This entry seeks the biaxial strain in the (001) plane at which Cu4Pt (Immm) has a volume per atom of 13.17 Å³. A deviation of 0.02 Å³ is accepted. The runs use MACE-MPA-0 in MACE. Runs are available only at the following settings: 0, +0.8, +1.6 and +2.4 %.

Starting at 0 % gives a value of 12.82 Å³. The result up to now is too low. The relevant fact is that stretching a crystal usually gives it more volume. This points toward +1.6 %. At +1.6 % the value is 13.05 Å³. A linear estimate from the last two runs puts the target near +2.43 %. The run is made at +2.4 %, the closest setting. The result is 13.17 Å³. This value counts as a match for the target of 13.17 Å³. The search ends here.